### Screening crystals with the zinc-blende structure that contain tellurium for a set value of band gap

The search concerns 8 crystals with the zinc-blende structure that contain tellurium. The aim is to find one with a band gap of 2.73 eV ± 0.10 eV, calculating the candidates one at a time with PBE in VASP. Values of the volume per atom from earlier calculations are given below for all candidates.

```
candidate  volume per atom (Å³)
TiTe                       30.5
HgTe                       36.8
BaTe                       60.6
SrTe                       52.2
PbTe                       49.3
BeTe                       22.8
BiTe                       47.3
WTe                        28.4
```

Previous results for crystals with the zinc-blende structure that contain tellurium relate the two properties. Those with a larger volume per atom mostly have a larger band gap, and this directs the choice. TiTe is calculated first and gives a band gap of 0.00 eV. A value below the target calls for a larger volume per atom. The choice is SrTe, whose volume per atom is 52.2 Å³, and its result is 2.77 eV. This is the crystal sought. The search ends after two runs.